Adjusting pressure to set the lattice parameter c of TiSi2C3 (P3m1)

Objective: find the pressure at which the lattice parameter c of TiSi2C3 (P3m1) reaches 9.2321 Å within 0.0100 Å. Each run is a PBEsol calculation in Quantum ESPRESSO. Runs are available only at the following settings: 0, 5, 10, 15 and 20 GPa.

At 0 GPa, the calculated value is 9.3493 Å. As pressure usually shortens the lattice parameters, a value that is too high indicates on which side to continue. The next run uses 5 GPa and yields 9.2876 Å. The last two results, joined by a straight line, put the target near 9.5 GPa. The run is made at 10 GPa, the closest available setting, and gives 9.2345 Å. The result agrees with the target of 9.2321 Å within the tolerance. The search is complete after three runs.